## Determination of the pressure that yields a target mean nearest-neighbour distance in ScGaIn2N4 (Cm)

We determine the pressure at which the mean nearest-neighbour distance of ScGaIn2N4 (Cm) reaches 2.020 Å to within 0.001 Å, using revTPSS calculations performed with VASP 6.6.1. In the present work, only the settings 0, 2.5, 5 and 7.5 GPa were accessible to calculation.

The search starts at 2.5 GPa and returns 2.039 Å. The current value is too high. As pressure usually brings the atoms closer together, the appropriate next setting is 5 GPa, for which the calculation returned 2.029 Å.

From a linear estimate through the last two points, the target is expected near 7.2 GPa. We therefore run at 7.5 GPa, the closest available setting, and obtain 2.020 Å. With this result inside the tolerance, the search is complete after three runs in total.